# Selecting among crystals that contain lead by Debye temperature

There are 12 crystals that contain lead to choose from. The aim is a Debye temperature of 239 K, within 3 K. Candidates are calculated one after the other with PET-MAD-S 1.6 in UPET 0.3.1. The volume per atom of every candidate is known from earlier calculations. It is shown below.

```
candidate,structure,volume per atom (Å³)
Cs2CdPbF6,R-3m,20.010
Pb2SeS3,Fmm2,24.837
CdPbP2,R3m,27.176
Pb6Te2SeS3,C2/m,29.905
InPbI3,Cmcm,41.616
Sr2Ag2PbAs,P-6m2,27.612
GeSnPb2,R3m,35.438
PbSeO3,P2_1/m,15.952
Si3PbC4,Cm,12.207
Si5Pb3,Cm,25.863
Ge3SnPb4,R3m,33.722
ZnCu2PbS4,Ama2,20.475
```

Earlier results for crystals that contain lead show a pattern. Those with a larger volume per atom mostly have a lower Debye temperature. This guides our choice among them.

1. The search begins with Sr2Ag2PbAs, which gives 204 K.
2. The value lies below the target. So the next candidate should have a smaller volume per atom. We take Si5Pb3, whose volume per atom is 25.863 Å³. The result is 182 K.
3. Against the rule of thumb, Si5Pb3 moved the value away from the target. The volume per atom is therefore not the only thing that matters. The search proceeds. Since the result is too low, the next candidate has a smaller volume per atom. It is ZnCu2PbS4, whose volume per atom is 20.475 Å³. The calculation gives 238 K.

The result lies within the tolerance. So this is the crystal sought.